### Picking a crystal with a given change in volume per atom from boron-doped crystals that contain nitrogen

Using LDA in VASP, we calculate the change in volume per atom of 13 boron-doped crystals that contain nitrogen one by one until one comes within 0.20 % of -2.60 %. We start from the distance to the site's neighbours of the candidates, which earlier calculations have already provided.

<table>
<tr><th>candidate</th><th>crystal structure</th><th>defect</th><th>mean distance to neighbours (Å)</th></tr>
<tr><td>Zn4Si3GeN8</td><td>P-4</td><td>B-doped, cell of 32 atoms</td><td>1.6247</td></tr>
<tr><td>HfWN</td><td>P31m</td><td>B-doped, cell of 27 atoms</td><td>2.1799</td></tr>
<tr><td>Si3Ge3N8</td><td>C2</td><td>B-doped, cell of 28 atoms</td><td>1.6015</td></tr>
<tr><td>Si2GeSn3N8</td><td>Pm</td><td>B-doped, cell of 28 atoms</td><td>1.7800</td></tr>
<tr><td>HfNbCN</td><td>R3m</td><td>B-doped, cell of 28 atoms</td><td>2.2544</td></tr>
<tr><td>Ti2Nb2CN3</td><td>I4/mmm</td><td>B-doped, cell of 32 atoms</td><td>2.1676</td></tr>
<tr><td>Ti2CN</td><td>R-3m</td><td>B-doped, cell of 28 atoms</td><td>2.1469</td></tr>
<tr><td>TaNbCN</td><td>R3m</td><td>B-doped, cell of 28 atoms</td><td>2.1786</td></tr>
<tr><td>ZrTiN2</td><td>R-3m</td><td>B-doped, cell of 32 atoms</td><td>2.2130</td></tr>
<tr><td>Si3N4</td><td>P31c</td><td>B-doped, cell of 28 atoms</td><td>1.5897</td></tr>
<tr><td>TaNb2CN2</td><td>C2</td><td>B-doped, +2.4% biaxial strain in the (100) plane, cell of 24 atoms</td><td>2.2589</td></tr>
<tr><td>Hf4C3N</td><td>Pm-3m</td><td>B-doped, cell of 32 atoms</td><td>2.3074</td></tr>
<tr><td>Hf3CN2</td><td>P-3m1</td><td>B-doped, cell of 24 atoms</td><td>2.2709</td></tr>
</table>

Among boron-doped crystals that contain nitrogen, a larger distance to the site's neighbours has mostly gone together with a larger change in volume per atom in earlier results, which helps guide the choice here.

The first candidate is B-doped Si2GeSn3N8, and its change in volume per atom comes out as 0.39 %.

Too high, so the next candidate should have a smaller distance to the site's neighbours. We take B-doped Si3N4 (1.5897 Å) and get -2.78 %.

So this crystal matches within the tolerance, and the search stops here.